## Finding the share of S replaced by Se that sets the density of InS (Pnnm)

For InS (Pnnm), the share of S replaced by Se is varied until the density lies within 0.050 g/cm³ of 5.296 g/cm³. The density at each setting is calculated with PBEsol in the unnamed plane-wave code. Runs are available only at 0, 25, 50, 75 and 100 %.

At 25 %, the starting point, the result is 5.543 g/cm³.
Above target. A second point at 75 % is needed to see the direction and gives 6.055 g/cm³.
The last two results, joined by a straight line, point to about 1 %. We run the nearest available setting, 0 %, and obtain 5.283 g/cm³.
This is within the tolerance, and the search ends.

All runs are collected in the following table, in the order of calculation.

<table>
<tr><th>share replaced (%)</th><th>density (g/cm³)</th></tr>
<tr><td>25</td><td>5.543</td></tr>
<tr><td>75</td><td>6.055</td></tr>
<tr><td>0</td><td>5.283</td></tr>
</table>